Which share of Cu replaced by Pd gives Cu3Ag3Sn2 (Pmm2) a density of states near the Fermi level of 0.26 states/eV per atom, within 0.01 states/eV per atom? Runs with BLYP in SIESTA 5.4.2 settle it. The crystal structures were relaxed beforehand with r2SCAN. Calculations can be done at 0, 33.3, 50, 83.3 and 100 % and at no other setting.

The search starts at 100 %, with a result of 0.40 states/eV per atom.

Starting at the extreme setting left a value that is too high. Every remaining setting lies on one side. The next run uses 50 % and gives 0.33 states/eV per atom.

The last step went the right way but not far enough. At 33.3 %, further on, the result is 0.31 states/eV per atom.

The direction holds, so the next run continues to 0 %. It gives 0.26 states/eV per atom.

This meets the target of 0.26 states/eV per atom within the tolerance, and the search ends after four runs.